A search was made among 12 crystals of space group P4/mmm for an elastic constant C11 of 101 GPa, within 20 GPa, with each candidate calculated in turn using PET-OMAD-S in UPET.

Previously calculated values of the mean nearest-neighbour distance for the candidates were as follows.

```
candidate   mean nearest-neighbour distance (Å)
V2SiC                                      2.25
TiTa3C4                                    2.17
TaVC2                                      2.15
Cs2AuPBr6                                  2.81
ZrAlC2                                     2.22
ZrHfCN                                     2.29
In2Pt8P                                    2.63
NbAlIr2                                    2.63
Cs2InAuBr6                                 2.90
TaCu2Ir                                    2.63
TiAlC2                                     2.14
MgZnAu6                                    2.84
```

Earlier results for crystals of space group P4/mmm showed that those with a larger mean nearest-neighbour distance mostly had a lower elastic constant C11, and this guided the choice of candidates.

1. For ZrAlC2, the first candidate, the calculated elastic constant C11 was 385 GPa.
2. To lower the result, a candidate with a larger mean nearest-neighbour distance was selected, namely MgZnAu6 (2.84 Å). It gave 166 GPa.
3. As the value exceeded the target, the next candidate was Cs2InAuBr6, whose mean nearest-neighbour distance was larger at 2.90 Å. The result was 61 GPa.

The search ended without a match. The results so far, together with the rule that guided the search, placed the mean nearest-neighbour distance of the wanted crystal between 2.84 Å and 2.90 Å, but none of the untried candidates had a mean nearest-neighbour distance in that range. The closest result was that of Cs2InAuBr6, at 61 GPa.